Target: a Young's modulus of 282 GPa, within 8 GPa, among 12 crystals of three elements. Each candidate is calculated in turn with SevenNet-0+D3(BJ) in SevenNet 0.13.0. Earlier calculations give the mean nearest-neighbour distance of each candidate, listed below.

| candidate | structure | mean nearest-neighbour distance (Å) |
|---|---|---|
| Al4Se3S | P3m1 | 2.4098 |
| ZrTiCl8 | P2 | 2.3384 |
| GeSn2Se6 | C2/m | 2.6398 |
| Zn5SeS4 | Imm2 | 2.3417 |
| HfSnCl8 | P2 | 2.3952 |
| BeBrCl | Ima2 | 2.0734 |
| GeSn2Se6 | P-31m | 2.6143 |
| LiBiO3 | R-3 | 2.1068 |
| HfSi5N8 | F-43m | 1.8607 |
| HfNbO4 | C2/m | 1.9770 |
| Sc2Br3Cl3 | R3 | 2.5492 |
| Lu4Ti3O12 | R-3 | 1.9954 |

Earlier results for crystals of three elements show that those with a larger mean nearest-neighbour distance mostly have a lower Young's modulus, which guides the choice. First, HfNbO4 is calculated: 111 GPa. To raise the result, HfSi5N8 is chosen for its smaller mean nearest-neighbour distance of 1.8607 Å. It gives 284 GPa. This crystal satisfies the target within tolerance and is the one sought.